## Adjustment of share of Ag replaced by Pt for a prescribed lattice parameter c of Ag2Au (C2/c)

For Ag2Au (C2/c), the share of Ag replaced by Pt is to be found at which the lattice parameter c equals 4.9551 Å to within 0.0080 Å. The question is answered by calculations with PBEsol, using the unnamed code. No settings other than 0, 25, 50, 75 and 100 % were considered in the calculations.

A first run is made at 100 %. It gives 4.8254 Å. A value that was too low was obtained in the first run, which used one of the two extreme settings. The remaining candidates all lay on one side, and 50 % was taken next. The result was 4.8968 Å. A linear estimate through the last two results gives about 9 %. The closest available setting, 0 %, is used next and yields 4.9779 Å. The last two runs, joined by a straight line, place the target at about 14 %. At 25 %, the nearest setting available, 4.9578 Å is obtained. This value lies within the tolerance, so the search was concluded after four runs.